For PbZrO3 (Amm2), we look for the biaxial strain in the (010) plane that brings the strain normal to the plane to -0.6 %, allowing a tolerance of 0.1 %. Each run is a calculation with PET-OMat-S in UPET. We should keep in mind that runs can only be made at the following settings: -1.6, -0.8, +0.8 and +1.6 %.

Starting at -0.8 %, we find 0.6 %. The value so far is too high. Since a crystal that is stretched in a plane usually gets thinner across it, the next setting should lie on the side this indicates, and so we take +0.8 %, which gives -0.6 %. That meets the tolerance, and we can stop after two runs.